We want to find the biaxial strain in the (0001) plane at which SnSeS (P3m1) has an in-plane stress of 1.3 GPa, give or take 0.2 GPa. To find it, we run PET-OMat-S+D3(BJ) calculations in UPET. The available settings are limited to -1.6, -0.8, +0.8 and +1.6 %.

At −1.6 %, the first calculation yields −2.5 GPa.

Our current value is too low, and more stretching needs more tensile stress. The search therefore moves to −0.8 %, which gives −1.1 GPa.

From a straight line through the previous two runs, the estimate is about +0.57 %. The next run is at +0.8 %, as near to it as we can get, giving 0.8 GPa.

The step was in the right direction, so we keep going and run at +1.6 %. The result is 1.4 GPa.

That is within the tolerance, so the search ends here.

An interpolation between the runs puts exactly 1.3 GPa at about +1.467 %.